Aim: find the share of Ga replaced by In at which the transverse speed of sound of AlGa2Sb2As (Cm) reaches 2.39 km/s, within 0.01 km/s. Calculations with MACE-MPA-0 in MACE answer this. The choice of setting is limited to 0, 25, 50 and 75 %.

The search starts at 25 %. The result is 2.31 km/s. The result lies below the target. A second run at 75 % is needed to find the direction. It gives 2.14 km/s.

Drawing a straight line through the last two results points to about 1 %. The next run is at 0 %, the nearest possible. It gives 2.39 km/s. The target 2.39 km/s is met within the tolerance. The search ends here.